# Which of the crystals of space group Pn-3m reaches a given effective electron mass

The runs below search 11 crystals of space group Pn-3m for one whose effective electron mass is 0.268 mₑ, allowing 0.010 mₑ either way. Each run covers one candidate and uses PBEsol in VASP. The table below lists the band gap of each candidate, taken from earlier calculations.

| candidate | band gap (eV) |
|---|---|
| Ag2S | 1.658 |
| Ba2Cl3F | 5.499 |
| Ba2ClF3 | 5.969 |
| K3LiO2 | 1.611 |
| Ag2Se | 1.422 |
| KNa3O2 | 1.514 |
| Mg3Sb2 | 0.389 |
| Mg3As2 | 0.603 |
| Sr2ClF3 | 5.798 |
| NaLi3O2 | 3.819 |
| Cu2S | 1.374 |

The choice of candidates is guided by earlier results for crystals of space group Pn-3m. In these, a larger band gap has mostly come with a larger effective electron mass.

1. Cu2S is calculated first, with a result of 0.206 mₑ.
2. The last result is too low, so a crystal with a larger band gap is next: Ag2S, whose band gap is 1.658 eV. It gives 0.360 mₑ.
3. Too high, so the next choice is Ag2Se, whose band gap is smaller (1.422 eV). The result is 0.265 mₑ.

With this result the search is complete. It took three runs in total.